We searched for the pressure that brought the density of BiSbTe3 (R3m) to 7.970 g/cm³, within 0.030 g/cm³, using PBE+D3(BJ) calculations performed with Quantum ESPRESSO 7.5. The grid of settings comprised 0, 1.5, 3 and 4.5 GPa only.

A first calculation was made at 3 GPa and gave 7.772 g/cm³. The run so far had given a value that was too low. The next setting, 4.5 GPa, was taken on the side indicated because pressure raises the density. It yielded 7.961 g/cm³. The value was within the tolerance, and the search was complete after two runs.